The goal is the biaxial strain in the (100) plane at which CoNiGe2 (Pmc2_1) has a density of 8.14 g/cm³, to within 0.01 g/cm³. Each run uses PBE in VASP. Runs are possible only at -1.5, -0.75, 0, +0.75 and +1.5 %.

Start at 0 %. This gives 8.08 g/cm³.
The value so far is too low. Since stretching a crystal usually lowers its density, the next setting is -1.5 %. It gives 8.16 g/cm³.
Of the runs at -1.5 % and 0 %, one is above the target and one below. The next run, at -0.75 %, between the two, gives 8.11 g/cm³.
-1.5 % and -0.75 % are neighbours, and the target of 8.14 g/cm³ falls between their results. Neither is close enough. The better of the two is -1.5 %, at 8.16 g/cm³. Between them, a straight line crosses 8.14 g/cm³ at about -1.20 %.